Target: a volume per atom of 16.74 Å³ within 0.30 Å³, among 12 crystals that contain aluminium. Each candidate is calculated in turn with PBEsol+D4 in VASP. The candidates, with their known mean atomic mass:

| candidate | mean atomic mass (u) |
|---|---|
| AlN (zinc blende) | 20.5 |
| Al2O3 (R-3c) | 20.4 |
| TiAl (WC type) | 37.4 |
| AlRh (CsCl type) | 64.9 |
| AlN (rock salt) | 20.5 |
| Al2Cu (I4/mmm) | 39.2 |
| AlNi (CsCl type) | 42.8 |
| Al2O3 (P-3m1) | 20.4 |
| Ti3Al (Fm-3m) | 42.6 |
| AlRu (CsCl type) | 64.0 |
| Al2Pt (antifluorite) | 83.0 |
| Al3Cu2 (P-3m1) | 41.6 |

The choice is guided by earlier results for crystals that contain aluminium: where the mean atomic mass is higher, the volume per atom is mostly larger as well. Starting with AlN (zinc blende) gives 10.35 Å³. The result is too low, so AlRh follows, with a higher mean atomic mass of 64.9 u. It yields 12.88 Å³. Too low. Next is Al2Pt, whose mean atomic mass is higher at 83.0 u, giving 16.82 Å³. The value falls inside the tolerance, so the search stops with this crystal.